### Picking a crystal by mean nearest-neighbour distance from among crystals that contain ruthenium

Let's find a crystal among 12 crystals that contain ruthenium whose mean nearest-neighbour distance is 2.66 Å, within 0.03 Å. We run SIESTA with AM05 on one candidate at a time. The table below gives the mean atomic mass of each candidate, which we know in advance.

| candidate | structure | mean atomic mass (u) |
|---|---|---|
| Al4Ni3Ru | P4/mmm | 48.1 |
| NbAlNiRu | P4mm | 69.9 |
| NiRuWMo | Pmm2 | 109.9 |
| Ti2CuRu | P4mm | 65.1 |
| Al2RuBiO6 | R3 | 46.0 |
| Ru3Si2 | P-6m2 | 71.9 |
| Ti2RuMo | Heusler | 73.2 |
| TiRuWMoO8 | Pm | 46.4 |
| Ta3Ru2W | P4/mmm | 154.8 |
| NiRu | P4/mmm | 79.9 |
| Ru2Mo | C2/m | 99.4 |
| RuSi | P2_13 | 64.6 |

To choose the next candidate, we lean on earlier results for crystals that contain ruthenium, which show that those with a higher mean atomic mass mostly have a larger mean nearest-neighbour distance. Our first choice is Ru2Mo, and we get 2.62 Å. With the value below the target, NiRuWMo is tried next for its higher mean atomic mass of 109.9 u. The result is 2.64 Å. That settles it: this is the crystal we were looking for, found after two runs.